**Determination of the pressure that sets the maximum zone-centre phonon frequency without LO shift of MgGeAs2 (I-42d)**

For MgGeAs2 (I-42d), the pressure is varied until the maximum zone-centre phonon frequency without LO shift equals 330.1 cm⁻¹ within 1.0 cm⁻¹. Each run uses Hartree-Fock in the unnamed plane-wave code. Only the settings 0, 1.5, 3 and 4.5 GPa are accessible to the calculations.

A first calculation at 3 GPa gives 323.0 cm⁻¹. Below target. To find the direction, the next run is made at 0 GPa, which gives 306.7 cm⁻¹. Fitting a straight line to the last two results puts the target near 4.3 GPa. The run is made at 4.5 GPa, the nearest available setting, and gives 330.8 cm⁻¹. This meets the target of 330.1 cm⁻¹ within the tolerance, and the search is complete after three runs.